Among 16 crystals that contain oxygen, one is sought whose shear modulus equals 91.18 GPa, to within 3.00 GPa. Candidates are calculated one after another with SevenNet-l3i5, using SevenNet. The formation energies of the candidates are known from previous calculations and are given below.

| candidate | formation energy (eV/atom) |
|---|---|
| ZrSn2PbO6 (P4/mmm) | -1.4664 |
| ZrHf3O8 (P1) | -3.5024 |
| LaLuAl2O6 (P4/mmm) | -3.2184 |
| Sc4S3O3 (R32) | -2.5226 |
| Ba2CuO2F (R-3m) | -2.3913 |
| Mg2Sc3AlO8 (R-3m) | -3.1657 |
| Li3La2YO6 (C2/m) | -2.7646 |
| MgCd2Cu2HgO6 (Cm) | -0.8918 |
| ZrHf2SnO8 (Cmmm) | -2.9873 |
| Al4Ag3AuO8 (Imm2) | -1.9497 |
| YAlO3 (R3) | -3.1221 |
| Hf2ZnO5 (Cmcm) | -2.9710 |
| Li2LuInO4 (I-4m2) | -2.3702 |
| LaScO3 (R32) | -3.3920 |
| LaLuYScO6 (R3) | -3.4720 |
| Ba2Bi2Se3O2 (C2/m) | -1.5163 |

The choice of candidates rests on earlier findings for crystals that contain oxygen, according to which their formation energies and shear moduli mostly vary in opposite directions.

Starting with YAlO3, the calculated shear modulus amounts to 68.42 GPa. The value lies below the target. The next candidate is therefore ZrHf3O8, with a lower formation energy of -3.5024 eV/atom, and its calculation yields 89.85 GPa. Accordingly, this is the crystal sought, and no further candidates need to be examined.